Which crystal, of 15 crystals that contain zirconium, reaches a mean nearest-neighbour distance of 2.2463 Å, within 0.0300 Å? Candidates are calculated singly with r2SCAN+D3(BJ) in the unnamed plane-wave code.

The table lists the known mean atomic mass for each candidate.

```
candidate,mean atomic mass (u)
ZrSiO4 (I4_1/amd),30.6
Zr3CN2 (P-3m1),52.3
ZrHf2TiO8 (I-4),52.0
ZrNbN2 (P4/mmm),53.0
ZrTe2 (Pa-3),115.5
ZrHfSe6 (P-1),92.9
Ca2ZrTiO6 (I4/m),31.5
ZrHfSe2S2 (P3m1),82.0
Zr3HfO8 (Pmm2),48.3
ZrHf3Se12 (Cm),98.4
NaYZr2O6 (Amm2),39.0
LiZrTa (P6_3/mmc),93.0
ZrSeS (C2/m),67.4
Zr2Se3S (Cm),75.2
Zr3HfS8 (P-4m2),59.1
```

Earlier results for crystals that contain zirconium suggest that a higher mean atomic mass usually comes with a larger mean nearest-neighbour distance. The search uses this. The search starts with ZrTe2, which gives 2.9210 Å. That is too high, so the next candidate has a lower mean atomic mass: Zr3HfS8, at 59.1 u. It gives 2.5319 Å. Above the target. NaYZr2O6 has a lower mean atomic mass, 39.0 u, and gives 2.0811 Å. Linear estimate: a mean atomic mass of about 46.4 u. Nearest remaining candidate: Zr3HfO8, at 48.3 u. Result: 2.0919 Å. The result falls short of the target, so a crystal with a higher mean atomic mass follows. ZrNbN2, with 53.0 u, gives 2.2400 Å. That matches 2.2463 Å within the tolerance. The search stops after five runs.